**Tuning the bulk modulus of CdTe (zinc blende) by share of Te replaced by Se**

Using SevenNet 0.13.0 with SevenNet-l3i5, we search for the share of Te replaced by Se giving CdTe (zinc blende) a bulk modulus of 44.84 GPa, within 0.40 GPa. We can run at 0, 25, 50, 75 and 100 % only.

A first run at 25 % returns 36.04 GPa.

That is too low, and one run does not show which way to go, so a second run follows at 0 %. It gives 35.67 GPa.

The result moved away from the target. Going the other way, 75 % gives 40.89 GPa.

Still short of the target, though in the right direction, we continue to 100 % and get 44.59 GPa.

Since this falls within the tolerance, no further run is needed.